At which biaxial strain in the (001) plane does the band gap of MoO3 (P2_1/m) reach 2.18 eV, within 0.01 eV? I answer this with r2SCAN+rVV10 calculations in VASP. Available settings: -1.5, -1, -0.5 and 0 %. Calculations at other settings are not possible.

The first run, at 0 %, gives 2.26 eV. My first run used the setting at one end of the range, and its result came out too high. That leaves only settings on one side, so I ran -1 % next, which gives 2.09 eV. From a straight line through the last two points, the target lies at roughly -0.47 %. I use -0.5 % and get 2.18 eV. That is within the tolerance, so the search ends here.